# Looking for a target ionisation energy among sheets that contain cadmium

Take 8 sheets that contain cadmium. We're looking for an ionisation energy of 6.28 eV, to within 0.10 eV. We compute one candidate at a time, with LDA in SIESTA.

Here is what earlier calculations give for the band gap of each candidate.

```
candidate                   form  band gap (eV)
CdCl2               single layer          4.217
CdPb5O6             single layer          2.430
CdNi2Br6            single layer          0.580
CdI2         parallel, I over Cd          2.139
Zn3CdBr8            single layer          3.561
CdF2       turned 180°, F over F          3.508
Zn3CdCl8                2 layers          4.364
CdH2O2              single layer          2.366
```

In sheets that contain cadmium, earlier results link the two. A larger band gap mostly means a higher ionisation energy. We let that steer the choice.

Let's begin with CdF2. We get 8.99 eV. That's above the target. We go for a smaller band gap: CdI2, with 2.139 eV. Result: 6.30 eV. Good. This is the crystal we wanted.